Which of 10 crystals of space group P-31m has a density of 5.4 g/cm³, to within 0.1 g/cm³? To answer this, the density is calculated with PBEsol in VASP for one candidate at a time.

Known values of the mean atomic mass for all candidates are collected in the table below.

| candidate | mean atomic mass (u) |
|---|---|
| SrNi2O6 | 33.44 |
| SrPt2O6 | 63.75 |
| Li3AlGa2O6 | 23.60 |
| Ni2Rh7 | 93.08 |
| SrPd2O6 | 44.05 |
| CaZn5Te6 | 94.38 |
| NiAs2O6 | 33.84 |
| Zr10AlGaSi6 | 65.41 |
| Al6CoNi2 | 37.58 |
| CaAs2O6 | 31.77 |

For crystals of space group P-31m, earlier results suggest that a higher mean atomic mass usually accompanies a higher density, and the candidates are chosen with this in mind. Ni2Rh7 is calculated first and gives 12.0 g/cm³. Since the value exceeds the target, the next candidate should have a lower mean atomic mass. The choice falls on Li3AlGa2O6 (23.60 u), which gives 4.5 g/cm³. A straight line through the last two results places the target at a mean atomic mass of about 31.94 u. Of the remaining candidates, CaAs2O6 comes closest, with 31.77 u, and gives 4.5 g/cm³. The result lies below the target. A candidate with a higher mean atomic mass is therefore selected, namely SrPd2O6, at 44.05 u, and its calculation yields 5.4 g/cm³. Accordingly, this is the crystal that was looked for, and no further candidates need be examined.